Among 16 crystals that contain aluminium, one with a minimum direct gap of 0.68 eV, within 0.07 eV, is to be found. Candidates are calculated one at a time with LDA in CP2K 2026.2. The candidates, with their known mean atomic mass:

```
candidate,structure,mean atomic mass (u)
ZnAlGaO4,R3m,32.3
AlIn3N4,P3m1,53.4
Sc2AlGaSe6,R3,66.0
AlBSbAs,R3m,58.6
Al2GaSb3,I-4m2,81.5
AlPN2,C2/m,21.5
Al2InN3,Immm,35.1
AlBP2,P-4m2,24.9
AlPS4,P-42c,31.0
Al2GaInO6,P-6m2,33.5
Al5SbAs2P2,R3m,46.8
Al4SbAs3,Cm,56.8
AlBiO3,I4/mcm,56.8
YAl2Ga2InAs6,Cm,70.6
Al2Ga2AsP3,Amm2,45.2
Al2InN3,I-4m2,35.1
```

Among crystals that contain aluminium, a higher mean atomic mass has mostly gone with a smaller minimum direct gap in earlier results. The choice is guided by this.

1. The first candidate is Al2GaInO6, with a minimum direct gap of 2.11 eV.
2. Since the last value exceeds the target, a candidate with a higher mean atomic mass is chosen. YAl2Ga2InAs6 (70.6 u) gives 0.63 eV.

With this, a crystal matching the target of 0.68 eV is identified. The search ends here.